**Selection among crystals that contain magnesium by band gap**

To identify which of 9 crystals that contain magnesium has a band gap of 1.138 eV within 0.050 eV, we compute the band gap of individual candidates sequentially with PBEsol+D3(BJ) in GPAW. The crystal structures were relaxed beforehand with r2SCAN. The candidates and their known mean atomic mass are listed as follows.

```
candidate    structure  mean atomic mass (u)
Mg2GaAgS4       Pmn2_1                    44
MgCdTeS           P3m1                    74
Mg4BeSe5           I-4                    50
MgZnIn4O8        F-43m                    48
Mg3Zn2CdSe6       P3m1                    66
Mg3ZnO4          P-6m2                    25
Mg6Te2Se3S        P3m1                    56
Mg3P2            P-3m1                    27
SrMg2As2         P-3m1                    57
```

For crystals that contain magnesium, prior data suggest that the mean atomic mass and the band gap move in opposite directions: a higher mean atomic mass mostly coincides with a smaller band gap. This relation is used to guide the search.

Calculation of the band gap of SrMg2As2, the first candidate, gives 1.268 eV.

With the result too high, Mg3Zn2CdSe6 is selected for its higher mean atomic mass (66 u). Its calculated value is 1.166 eV.

Accordingly, this is the crystal in question, and the search ends here.